We determine, through calculations with G0W0@PBE in VASP, the biaxial strain in the (001) plane at which the minimum direct gap of Ga2AsP (P-4m2) equals 1.756 eV within 0.020 eV. The crystal structures used here had been relaxed beforehand with a different method, PBEsol. Because the runs could be performed only at 0, +0.75, +1.5 and +2.25 %, the search for the wanted value is restricted to these settings.

We begin at +2.25 %, which yields 1.488 eV. With the first run at a limit of the range and its value too low, the search could move in one direction only. It turned next to +1.5 %, and the result was 1.616 eV. The straight line through the two latest points crosses the target at about +0.68 %, and the nearest available setting, +0.75 %, yields 1.744 eV. This meets the target of 1.756 eV within the tolerance, and the search stops.